# Finding the pressure that gives KSbF6 (P4_2/mcm) a chosen effective electron mass

For KSbF6 (P4_2/mcm), we search for the pressure that gives an effective electron mass of 0.865 mₑ, within 0.006 mₑ, using revTPSS as implemented in VASP 6.6.1. A relaxation with PBEsol provides the crystal structures used here. We compute this quantity only at 0, 2.5, 5 and 10 GPa.

At 5 GPa, the calculation yields 0.896 mₑ. A second run at 10 GPa gives 0.866 mₑ. It is needed because the first value is too high and one run does not show which way to move. The result meets the tolerance, and no further runs are needed.